This section determines the biaxial strain in the (0001) plane at which the volume per atom of Si5Sn3 (R3m) reaches 25.9 Å³, within 0.1 Å³, using PET-OMat-S calculations in UPET. Runs can be carried out at -2, -1, 0, +1 and +2 %, and at no other setting.

The opening run is made at -2 % and gives 25.1 Å³.

Physical reasoning fixes the next step. The present value is too low, and stretching a crystal usually gives it more volume, so the search continues with 0 %, giving 25.9 Å³. This value lies within the tolerance of the target, so the search stops here.